Which biaxial strain in the (0001) plane gives Ga4InSb5 (R3m) a mean nearest-neighbour distance of 2.711 Å, within 0.001 Å? Calculations with PET-OMat-S in UPET 0.3.1 settle this. We can run the calculations only at -2, -1, 0, +1 and +2 %.

The first run, at 0 %, gives 2.706 Å.
With the value too low, we turn to +2 %, because stretching a crystal usually moves its atoms apart. This run gives 2.716 Å.
From the last two runs, a linear estimate gives about +1.0 %. The nearest setting we can use is +1 %, and it gives 2.711 Å.
That is within the tolerance, so no further runs are needed.